## The minimum direct gap of Ga2Te5 (I4/m) as a function of strain along [001] under uniaxial stress

We want to find the strain along [001] under uniaxial stress at which the minimum direct gap of Ga2Te5 (I4/m) comes to 1.77 eV, to within 0.01 eV, and use TASK calculations in GPAW for this purpose. These calculations start from structures relaxed with r2SCAN, not with the method used for the properties themselves. We cannot choose the setting freely, because runs are possible only at -2.4, -1.2, 0, +1.2 and +2.4 %.

A first calculation at 0 % yields 1.81 eV. We are above the target, and with only one run the way forward is not clear. At −1.2 % the value is 1.83 eV. From a straight line through the two latest points, the target should lie near +2.4 %. The closest setting available, +2.4 %, yields 1.77 eV. This is within the tolerance of the target, so the search ends here.

The runs described above are listed in the next table in the order in which they were made.

| strain (%) | minimum direct gap (eV) |
|---|---|
| 0 | 1.81 |
| −1.2 | 1.83 |
| 2.4 | 1.77 |